The task: find the pressure that gives FeF2 (rutile) a lattice parameter c of 3.301 Å, within 0.002 Å. We use MACE-MPA-0 in MACE 0.3.16. Only the settings 0, 5, 10 and 15 GPa are available for a run, and the search stays within them.

A first run at 0 GPa returns 3.344 Å. The current result is too high. Since pressure usually shortens the lattice parameters, the next run moves to 5 GPa, which gives 3.328 Å. A linear estimate from the last two runs puts the target near 13.4 GPa. We run the nearest available setting, 15 GPa, and obtain 3.300 Å. The search ends here, since the result matches 3.301 Å within the tolerance.